# Screening of crystals that contain fluorine for a prescribed volume per atom

Sought is the crystal among 8 crystals that contain fluorine with a volume per atom of 12.6 Å³, within 0.4 Å³. The volume per atom is calculated one candidate at a time with PBE in VASP 6.6.1.

The candidates are listed with their known mean atomic mass.

```
candidate         structure  mean atomic mass (u)
Ni3F2                 P-3m1                  42.8
CrBiF3     cubic perovskite                  63.6
Be2F                P-42_1m                  12.3
TaMn2F2              I4/mmm                  65.8
MnPdBrF2             P4/mmm                  55.9
CaF7                  Im-3m                  21.6
Zn2PbF               P4/mmm                  89.2
Hf3Si2F              I4/mmm                 101.8
```

In choosing among the candidates, use is made of the observation that, for crystals that contain fluorine, a higher mean atomic mass mostly goes with a larger volume per atom. First, Be2F is calculated. Its volume per atom is 11.5 Å³. The result is too low. CaF7, whose mean atomic mass is higher at 21.6 u, follows and gives 11.1 Å³. The value for CaF7 departs from the target despite the rule of thumb, indicating that the mean atomic mass is not decisive by itself. The search proceeds. Since the value is too low, Ni3F2 is calculated next for its higher mean atomic mass of 42.8 u. The result is 11.8 Å³. The linear estimate based on the last two results is a mean atomic mass of 67.0 u. TaMn2F2, with 65.8 u, is the closest candidate left, and 12.7 Å³ is obtained. The crystal sought is thus identified after four runs.